Searching crystals of space group I-42d that contain selenium for a given lattice parameter c

The question is which of 14 crystals of space group I-42d that contain selenium has a lattice parameter c of 11.9027 Å, within 0.0900 Å. The lattice parameter c is calculated with SevenNet-0 in SevenNet, for one candidate at a time. The candidates and their known values of mean atomic mass are shown below.

```
candidate  mean atomic mass (u)
LiInSe2                   69.93
Ga2GeSe                   72.76
Al2GeSe                   51.39
InAgSe2                   95.16
TlCuSe2                  106.47
GaAgSe2                   83.88
MnCdSe2                   81.32
KInSe2                    77.97
AlCuSe2                   62.12
LiGaSe2                   58.65
ZnBeSe2                   58.08
CuBSe2                    58.07
GaCuSe2                   72.80
InCuSe2                   84.08
```

Earlier results for crystals of space group I-42d that contain selenium show that those with a higher mean atomic mass mostly have a larger lattice parameter c. This guides the choice. The first candidate is CuBSe2. Its lattice parameter c comes out as 9.7485 Å. Since this is too low, InAgSe2 is chosen next. Its mean atomic mass, 95.16 u, is higher. It gives 12.0378 Å. The result is too high. The next candidate is InCuSe2, with a lower mean atomic mass of 84.08 u. It gives 11.8354 Å. That matches the target. No further crystal needs to be checked.